We look for the biaxial strain in the (0001) plane that brings the mean nearest-neighbour distance of Mg2ZnO3 (P-6m2) to 1.9903 Å, to within 0.0020 Å, calculating with PET-OMAD-S in UPET. Calculations were possible only at -1, -0.5, 0, +0.5 and +1 %.

The search begins at 0 %, with a result of 2.0118 Å.

The value so far is too high. Since stretching a crystal usually moves its atoms apart, the next setting should lie on the side that corrects this, so we try −1 %, which gives 1.9914 Å. That meets the target: at −1 % the value is 1.9914 Å, after two runs in total.